**Search of crystals of space group P4/mmm for a specified value of Young's modulus**

Calculations with MACE-MPA-0 in MACE are carried out on 16 crystals of space group P4/mmm, one at a time, to find one with a Young's modulus of 235.3 GPa, within 8.0 GPa.

The following table gives the mean nearest-neighbour distance of each candidate, taken from previous calculations.

```
candidate,mean nearest-neighbour distance (Å)
Ba3ZnP2Se,2.788
CaNbSO2,2.272
VAlCo2,2.487
Sn2Pb2Te3Se,3.155
ZrAl2PbO6,2.006
ScPb2AsO6,2.102
BaSrHfSnO6,2.238
YCd4SbS4,2.747
Al4NiCu2Pt,2.560
La2AlNiO6,2.070
Ca2NbAlO6,2.056
GaCuTeSe,2.723
CdSnS2,2.833
Ba3ZrRu2O9,2.207
Mg2ZnSnO4,2.257
LaSc2S4Br,2.599
```

Among crystals of space group P4/mmm, a larger mean nearest-neighbour distance has mostly been found together with a lower Young's modulus in earlier results, and the search is directed accordingly.

For ScPb2AsO6, the first crystal considered, the calculation gives 169.7 GPa.

The value lies below the target. The search therefore moves to ZrAl2PbO6, whose mean nearest-neighbour distance of 2.006 Å is smaller, and obtains 274.1 GPa.

On a linear estimate from the last two results, the target corresponds to a mean nearest-neighbour distance of about 2.042 Å. The candidate nearest to this is Ca2NbAlO6, at 2.056 Å, and the calculation gives 237.3 GPa.

This is the crystal that was sought, and the search concludes here.